The search covers 12 crystals of four elements. The goal is a mean nearest-neighbour distance of 2.6786 Å within 0.0300 Å, calculated for each candidate in turn with HSE06 in the unnamed plane-wave code. You start from the known mean atomic masses of the candidates, listed below.

```
candidate     structure  mean atomic mass (u)
Mg2GaAgTe4        I-42m                 92.08
Al3NiCuPt          Amm2                 66.38
Ni5Cu4Pd3Sn4       Pmmm                 83.86
Al5In3Sb4As4         Cm                 79.13
LaYV2O8             I-4                 38.14
Ba2HfTaO6         Fm-3m                 73.01
Al5Ga3As4P4          Cm                 47.98
HfNbMo2N4        P4/mmm                 64.92
ZrHf2SiC4          P3m1                 65.54
AlNi2Cu3O6         C2/m                 35.92
CoNi2W2Si4         P3m1                 72.93
ZnGaCuSe3            Cm                 72.59
```

For crystals of four elements, previous calculations show that mean atomic mass and mean nearest-neighbour distance mostly rise together. A higher mean atomic mass thus points to a larger mean nearest-neighbour distance, and we choose accordingly.

For ZrHf2SiC4, the first candidate, you obtain 2.0519 Å. The result lies below the target. You move to a higher mean atomic mass and pick Mg2GaAgTe4 (92.08 u), which yields 2.6994 Å. That matches the target of 2.6786 Å, and the search ends after two runs.